Out of 11 crystals that contain sodium, which one has a volume per atom of 40.54 Å³, to within 0.60 Å³? I calculated the candidates one by one with PET-MAD-S 1.6 in UPET. Here is the mean atomic mass of every candidate, which is already available.

| candidate | mean atomic mass (u) |
|---|---|
| Na2PtC2 (P-3m1) | 53.0 |
| K2NaBiF6 (P4/mmm) | 42.4 |
| Na4SeS (P4/mmm) | 33.8 |
| Na2Se (antifluorite) | 41.7 |
| NaLiP2F12 (R-3m) | 20.0 |
| K3Na2Br5 (I4/mmm) | 56.3 |
| Cs2NaAgF6 (Fm-3m) | 51.1 |
| Na4BrF3 (Pm-3m) | 28.6 |
| NaCl (NiAs type) | 29.2 |
| Rb5NaSe3 (P-62m) | 76.4 |
| NaSiPb (P6_3/mmc) | 86.1 |

For crystals that contain sodium, earlier results show that those with a higher mean atomic mass mostly have a larger volume per atom. That helps decide which candidate to try next.

I started with Na4BrF3, whose volume per atom comes out as 16.78 Å³.

This is too low. Going to a higher mean atomic mass leads to Rb5NaSe3, at 76.4 u, which gives 40.67 Å³.

With this result the crystal counts as a match for 40.54 Å³, and no further candidates need to be checked.